## Matching a wanted estimated Vickers hardness within crystals of space group Cm

Out of 13 crystals of space group Cm, which has an estimated Vickers hardness of 5.7 GPa, within 0.2 GPa? I computed candidates one after another with PBEsol in the unnamed code.

The bulk modulus of every candidate is already known from previous calculations:

\begin{tabular}{lr}
\hline
candidate & bulk modulus (GPa) \\
\hline
Ga3In3Sb5As & 48.45 \\
Al2B4Sb2As3P & 98.51 \\
Al3SbAsP & 69.18 \\
AlGa5As2P4 & 79.87 \\
Si9Ge2Sn & 83.14 \\
AlGaInP3 & 79.01 \\
GaIn4Sb3As2 & 48.39 \\
Al4In2Sb4AsP & 54.14 \\
Al3In5As4P4 & 66.92 \\
Al5InSbAs4P & 67.54 \\
AlIn5As2P4 & 65.91 \\
AlInBSb3 & 59.56 \\
AlIn2As2P & 64.80 \\
\hline
\end{tabular}

Earlier results for crystals of space group Cm show that a higher bulk modulus mostly goes with a higher estimated Vickers hardness, which guides the choice here.

1. Starting with Ga3In3Sb5As: 3.8 GPa.
2. As the value fell short of the target, AlIn2As2P, whose bulk modulus is higher at 64.80 GPa, was calculated next and gave 4.9 GPa.
3. A straight line through the last two results puts the target at a bulk modulus of about 76.69 GPa. Closest among those left is AlGaInP3 (79.01 GPa), which gives 6.4 GPa.
4. Joining the last two results by a straight line, the target falls at a bulk modulus of about 72.38 GPa. Next is Al3SbAsP, at 69.18 GPa: 5.6 GPa.

This crystal fits, so the search stops.